# Search among crystals of space group Pm for a given effective hole mass

A search is made among 8 crystals of space group Pm for an effective hole mass of 0.15 mₑ, within 0.03 mₑ. One candidate at a time is calculated, with PBEsol in the unnamed plane-wave code. Values of band gap from earlier calculations are given for each candidate in the table below.

| candidate | band gap (eV) |
|---|---|
| Ga10SbAs2P7 | 0.5 |
| Pb2TeS | 0.4 |
| Si7GeC8 | 1.9 |
| ZrSi2GeO8 | 1.5 |
| Ga6SbAs2P3 | 0.3 |
| Al4SeS3 | 1.7 |
| Si7PbC8 | 0.9 |
| Si7SnC8 | 1.4 |

Earlier results for crystals of space group Pm show that those with a larger band gap mostly have a larger effective hole mass. This was used to guide the choice. Si7PbC8 is calculated first. Its effective hole mass comes out as 0.61 mₑ. To bring the result down, Pb2TeS is calculated next, with a smaller band gap of 0.4 eV. It gives 0.14 mₑ. The target of 0.15 mₑ is met by this crystal. The search is complete after two runs.